To locate the pressure that brings the lattice parameter a of BAsO4 (I-4) to 4.4518 Å (tolerance 0.0200 Å), we carried out a series of PBEsol calculations with GPAW. Calculations are available only at the following settings: 0, 2.5, 5 and 10 GPa.

At 0 GPa, the calculation gives 4.5125 Å. It is known that pressure usually shortens the lattice parameters. As the value so far was too high, the search moved to 5 GPa, where the result was 4.3286 Å. Drawing a straight line through the two most recent runs gives an estimate of about 1.7 GPa. The nearest setting available is 2.5 GPa, which yields 4.4163 Å. The search ends without a setting that meets the tolerance. The target of 4.4518 Å falls between the results obtained at 0 GPa and 2.5 GPa, which are adjacent among the available settings. The nearest value, 4.4163 Å, belongs to 2.5 GPa. A straight line between the two results would reach the target at about 1.6 GPa.